## Target band gap within a set of crystals that contain germanium

Using VASP 6.6.1 with HSE06, the band gap is calculated for candidates from 13 crystals that contain germanium, one at a time, until one reaches 0.966 eV within 0.100 eV. Prior to these calculations, all structures had been relaxed using PBE.

The search is guided by the mean atomic mass, which is already known for all candidates:

| candidate | structure | mean atomic mass (u) |
|---|---|---|
| Si6GeSn5 | P3m1 | 69.56 |
| SiGe | Imm2 | 50.36 |
| ZrTiGe2O6 | I4mm | 38.03 |
| Ge3SnTe2SeS | Pm | 87.85 |
| Ge3Sn3N8 | R3 | 49.01 |
| SiGeO4 | Pmma | 27.45 |
| Zn4SiGe2SnN8 | P1 | 41.60 |
| Si5GeC6 | P31m | 23.76 |
| Ge3N4 | Fd-3m | 39.13 |
| SiGe2SnO8 | Pmmm | 35.00 |
| Si3Ge2Sn | Imm2 | 58.04 |
| GePbO4 | Cmmm | 57.30 |
| Ge3SnSe4 | Cmmm | 81.56 |

The choice is guided by earlier results for crystals that contain germanium, in which a higher mean atomic mass usually accompanies a smaller band gap.

First to be calculated is Zn4SiGe2SnN8, with a band gap of 2.860 eV. With the value above the target, a candidate with a higher mean atomic mass is needed, and Si3Ge2Sn (58.04 u) gives 0.844 eV. A straight line through the two most recent results gives an estimated mean atomic mass of 57.05 u for the target. GePbO4, whose mean atomic mass of 57.30 u is the nearest available, gives 0.416 eV. The rule of thumb fails for GePbO4, whose result lies further from the target, so the mean atomic mass cannot be all that matters. The search continues from here. Since the result is below the target, SiGe is chosen next for its lower mean atomic mass of 50.36 u. Its result is 1.011 eV. This is the crystal that was sought, and the search ends here.